This search looks for the share of Ni replaced by In at which the maximum atomic spin moment of NiBr2 (R-3m) comes to 1.31 μB, to within 0.01 μB. vdW-DF calculations, run in SIESTA. These calculations start from structures relaxed with PBE+D3(BJ). Runs are possible only at 0, 8.33, 14.29 and 25 %.

Run 1: 25 %, result 1.26 μB. Too low on the first run, which already used an extreme setting. The search can only continue on the opposite side. 14.29 % gives 1.32 μB. This is within tolerance of the target, so the search ends.